## Crystals of space group Cm: screening by Debye temperature

Which of these 17 crystals of space group Cm reaches a Debye temperature of 399.67 K within 20.00 K? Running them in turn with PET-OMAD-S in UPET.

Candidates and their mean atomic mass, known in advance:

<table>
<tr><th>candidate</th><th>mean atomic mass (u)</th></tr>
<tr><td>InB7As3P5</td><td>36</td></tr>
<tr><td>Al2In3SbP4</td><td>64</td></tr>
<tr><td>AlInB3N5</td><td>24</td></tr>
<tr><td>GaB2SbN2</td><td>40</td></tr>
<tr><td>CdHg3S4</td><td>105</td></tr>
<tr><td>Al2In6Sb7As</td><td>104</td></tr>
<tr><td>AlGa3In2P6</td><td>54</td></tr>
<tr><td>CdHgS2</td><td>94</td></tr>
<tr><td>Ga3InAsN3</td><td>55</td></tr>
<tr><td>Ge7Sn3Pb2</td><td>107</td></tr>
<tr><td>Nb2SbPS2</td><td>67</td></tr>
<tr><td>InB5Sb5As</td><td>71</td></tr>
<tr><td>Si7Ge3C4</td><td>33</td></tr>
<tr><td>AlGa4As2P3</td><td>55</td></tr>
<tr><td>Si3Ge5SnPb</td><td>77</td></tr>
<tr><td>Si5Ge5PbC</td><td>60</td></tr>
<tr><td>Mg6BiAs3</td><td>58</td></tr>
</table>

We pick using a trend seen before in crystals of space group Cm. Those with a higher mean atomic mass mostly have a lower Debye temperature. The trend is not assumed beyond crystals of space group Cm. Run 1 is Al2In3SbP4. Its Debye temperature comes out at 306.66 K. Under target, so lower mean atomic mass next. Candidate AlGa3In2P6, mean atomic mass 54 u. Result: 359.17 K. Linear estimate for mean atomic mass: 46 u. GaB2SbN2 is closest among those left, with 40 u. Value 394.18 K. This is the one. We stop here.